This part of the data set records a search for the pressure that brings the elastic constant C12 of Si (diamond) to 78.9 GPa, to within 0.8 GPa, using calculations with PBEsol in Quantum ESPRESSO 7.5. The settings available for runs are 0, 1, 2 and 4 GPa, and each run uses exactly one of them.

Starting at 0 GPa, the value obtained is 62.4 GPa.

The search began at one end of the settings, where the result turned out too low. Only one direction was left open after that, and the following run, at 1 GPa, gave 66.6 GPa.

A straight line through the last two runs reaches the target at about 3.9 GPa. The nearest available setting is 4 GPa, and the run there gives 79.0 GPa.

That result lies close enough to the target of 78.9 GPa, and no further runs were needed.